The thickness of a film with (11-20) faces at which NbN (WC type) reaches the work function I was after

My question here is simple: what thickness of a film with (11-20) faces brings the work function of NbN (WC type) to 4.16 eV, give or take 0.01 eV? To find out, I ran PBEsol calculations in Quantum ESPRESSO. The settings available to me were limited to 4.4, 5.9, 7.3 and 8.8 Å.

The first calculation, at 4.4 Å, comes out at 3.88 eV. Because I had started at an extreme setting and fallen short, there was only one direction left to go. I moved to 7.3 Å and obtained 4.14 eV.

The last step helped but was not enough. Going on to 8.8 Å, I obtained 4.16 eV. That is close enough to the target of 4.16 eV, so the search ends after three runs.